The aim is to find the biaxial strain in the (110) plane that brings the in-plane stress of Mn2FeCo (P4mm) to 5.20 GPa, within 0.60 GPa. We answer this with PBE in VASP. The available settings are limited to -1.5, -0.75, +0.75 and +1.5 %.

A first run at -1.5 % gives a value of -5.95 GPa. So far the result is too low. From physics, more stretching needs more tensile stress. This points to +0.75 %, and the run gives 2.63 GPa. A straight line through the last two runs reaches the target at about +1.42 %. The nearest available setting is +1.5 %, which gives 5.09 GPa. This satisfies the tolerance, and the search concludes.